The aim was to find the biaxial strain in the (10-10) plane for which the volume per atom of AuSn (NiAs type) equals 24.360 Å³ to within 0.030 Å³. To this end, PET-OMat-S calculations were run with UPET 0.3.1. No runs can be carried out except at 0, +1, +2 and +3 %.

The first run, at 0 %, gave 23.870 Å³.

A value that is too low has been obtained up to this point. Since stretching a crystal usually gives it more volume, the setting +2 % is selected next, and the result is 24.208 Å³.

Drawing a straight line through the last two points yields about +2.9 % for the target. The next run was therefore performed at +3 %, giving 24.377 Å³.

The tolerance is met, and the search is concluded with three runs in total.